Which of 13 crystals that contain tin reaches a mean nearest-neighbour distance of 2.6459 Å, within 0.0400 Å, is settled by calculation. With PBEsol in GPAW 26.7.0, the candidates are treated one at a time.

Before any calculation, we have the mean atomic mass of each candidate, as listed below.

```
candidate   structure  mean atomic mass (u)
Al2SiSnO6          R3                 29.68
SiSn2Pb          P3m1                118.18
HgSnPbSe3        P3m1                127.24
Cu2WSnO6          R-3                 52.56
ScTaSn2        Pmn2_1                115.83
Sc2NiSnO6       P-6m2                 36.33
ZnBeGeSnP4        I-4                 48.70
AuSn2Bi         P-3m1                160.84
Co3Au3Sn2        Amm2                125.64
Si3Ge4Sn3          Cm                 73.09
Si3Sn5          P-43m                 84.73
Fe6SiGeSn         P-6                 61.61
MgInAgSn        F-43m                 91.43
```

For crystals that contain tin, previous results indicate that the mean atomic mass and the mean nearest-neighbour distance tend to rise together, those with a higher mean atomic mass mostly having a larger mean nearest-neighbour distance. We use this to pick candidates.

First we calculate HgSnPbSe3, which gives 2.9262 Å. The result lies above the target. We therefore turn to a crystal with a lower mean atomic mass, namely MgInAgSn (91.43 u), and obtain 3.0613 Å. Contrary to the rule of thumb, MgInAgSn lies further from the target. Evidently the mean atomic mass is not the whole story, and we continue. Since the value is too high, the next candidate is ZnBeGeSnP4, with a lower mean atomic mass of 48.70 u. Its result is 2.2722 Å. A straight line through the last two points meets the target at a mean atomic mass of about 68.94 u. The nearest candidate left, Si3Ge4Sn3 with 73.09 u, gives 2.4725 Å. A linear estimate from the last two results places the target near a mean atomic mass of 94.20 u. The closest candidate left is Si3Sn5, with 84.73 u. It yields 2.6355 Å. This crystal satisfies the search, which ends here after five runs.